## Finding the biaxial strain in the plane normal to [001] at which ZnS (zinc blende) reaches a set shortest interatomic distance

Problem: at which biaxial strain in the plane normal to [001] does the shortest interatomic distance of ZnS (zinc blende) reach 2.306 Å, within 0.001 Å? Calculations with LDA in the unnamed plane-wave code answer this. Runs can be done only at -3, -2.5, -2, -1.5, -1, -0.5, 0, +0.5, +1, +1.5, +2, +2.5 and +3 %.

Run one is made at 0 % and gives 2.294 Å. Known from physics: stretching a crystal usually moves its atoms apart. With the current value too low, the search moves to +2 % and obtains 2.306 Å. Here the result meets the target of 2.306 Å within the tolerance, and the search is finished.